**Finding a target density among crystals of space group C2/c**

We are looking for a crystal among 14 crystals of space group C2/c whose density is 5.39 g/cm³, give or take 0.40 g/cm³. Each candidate is calculated separately with PBE in the unnamed code.

Before starting, here is the mean atomic mass of every candidate, taken as known.

```
candidate  mean atomic mass (u)
B2As                      32.18
FeO                       35.92
Na3Sb2                    62.50
Sr                        87.62
Zr4TiC5                   47.28
Cu                        63.55
Sb                       121.76
W                        183.84
LiH                        3.97
Sn                       118.71
Na                        22.99
Pd                       106.42
Ba                       137.33
AlRu                      64.03
```

Earlier results for crystals of space group C2/c show that those with a higher mean atomic mass mostly have a higher density. We use this to guide the choice.

For Sb, the first crystal we try, the result is 6.59 g/cm³. That is too high, so we move to a crystal with a lower mean atomic mass: Pd, at 106.42 u. It gives 11.00 g/cm³. The result for Pd breaks the rule of thumb, a reminder that the mean atomic mass is not the only factor. The search continues. We are above the target. The next crystal, Zr4TiC5, has a lower mean atomic mass (47.28 u) and gives 6.28 g/cm³. A straight line through the last two results puts the target at a mean atomic mass of about 36.13 u. Among the remaining candidates, FeO comes nearest (35.92 u), and it gives 5.53 g/cm³. With this result, the crystal we were after has been found.